Choice of a crystal with a prescribed volume per atom from crystals that contain sulfur

Among 9 crystals that contain sulfur, one with a volume per atom of 40.282 Å³, within 0.400 Å³, was sought by calculating candidates in sequence with UPET and PET-OMat-S.

The candidates and their known mean atomic masses are as follows.

| candidate | structure | mean atomic mass (u) |
|---|---|---|
| KNbS3 | cubic perovskite | 45.64 |
| BaLa3Sb3S | P-6m2 | 118.93 |
| CdHgTeS | R3m | 118.16 |
| NaCrP2S7 | C2 | 32.85 |
| Mg3HgTe3S | Pmm2 | 86.05 |
| Zn2Hg2SeS3 | P3m1 | 88.39 |
| Ge4Te2SeS | C2/m | 82.09 |
| AgHgSI | Pmma | 116.86 |
| CdZnS2 | R3m | 60.48 |

The choice was guided by earlier results for crystals that contain sulfur, in which a higher mean atomic mass mostly came with a larger volume per atom.

I began with CdHgTeS, which gave 31.462 Å³.

With the result too low, a higher mean atomic mass was called for, and BaLa3Sb3S (118.93 u) came next, giving 40.011 Å³.

With this result inside the tolerance, this crystal is the one sought, found after two runs.